At which pressure does the volume per atom of CdPbS2 (P4/mmm) reach 24.118 Å³, within 0.100 Å³? Calculations with PBE in VASP 6.6.1 should answer this. The available settings are 0, 1.5, 3 and 6 GPa, and no others.

A first run at 1.5 GPa comes out at 23.468 Å³. So far the result is too low. We know that pressure lowers the volume per atom. That points to 0 GPa, which gives 24.051 Å³. Good enough. The search is finished.